Which of these 11 films with (11-20) faces has an ionisation energy of 5.212 eV, within 0.060 eV? To answer that, the candidates were calculated one at a time with PBEsol in GPAW.

Here is the band gap of each candidate, taken from earlier calculations:

```
candidate        crystal structure    film  band gap (eV)
AlP(11-20)                wurtzite   9.7 Å            1.8
Tl3AsSe3(11-20)                R3m   9.7 Å            1.0
Al2BiAs(11-20)                P3m1   4.2 Å            1.5
KTiPBr(11-20)                  R3m   3.8 Å            0.3
RbKCl2(11-20)                 R-3m  11.3 Å            4.3
Pb2SeS(11-20)                 R-3m   8.5 Å            1.1
VAlC2(11-20)                   R3m   8.1 Å            0.6
Zn4SeS3(11-20)                P3m1   5.7 Å            2.5
Ga2BiAs(11-20)                 R3m   8.5 Å            0.5
AgBiS2(11-20)                 R-3m   6.2 Å            0.7
NbSiC2(11-20)               P6_3mc   6.4 Å            0.5
```

Among films with (11-20) faces, a larger band gap has mostly gone with a higher ionisation energy in earlier results. I used that to guide the choice.

The first candidate is KTiPBr(11-20), and its ionisation energy comes out at 3.102 eV. That is too low, so the next candidate should have a larger band gap: Zn4SeS3(11-20), with a band gap of 2.5 eV. It gives 6.067 eV. Drawing a straight line through the last two points, the target should lie near a band gap of 1.9 eV. The closest remaining candidate is AlP(11-20) at 1.8 eV, which gives 5.806 eV. That is too high, so the next candidate should have a smaller band gap: Tl3AsSe3(11-20), with a band gap of 1.0 eV. It gives 4.659 eV. A linear estimate from the last two runs gives a band gap of roughly 1.4 eV. The nearest crystal still available is Al2BiAs(11-20) (1.5 eV), with a result of 5.234 eV. This is close enough to the target of 5.212 eV, so the search ends here, after five runs.